To find at which biaxial strain in the (0001) plane the minimum direct gap of TaNbAg2O6 (R3) comes to 1.85 eV, within 0.02 eV, we ran calculations with PBE in CP2K. All calculations used structures that had been relaxed beforehand with PBEsol. Calculations can be run only at the following settings: -2, -1, 0, +1 and +2 %.

The search begins at 0 %. The result is 1.76 eV. That is below the target, but one point does not tell which way to go. A run at +2 % gives 1.93 eV.

A straight line through the last two runs reaches the target at about +1.1 %. The nearest available setting is +1 %, which gives 1.86 eV. With this result inside the tolerance, the search for 1.85 eV is complete after three runs.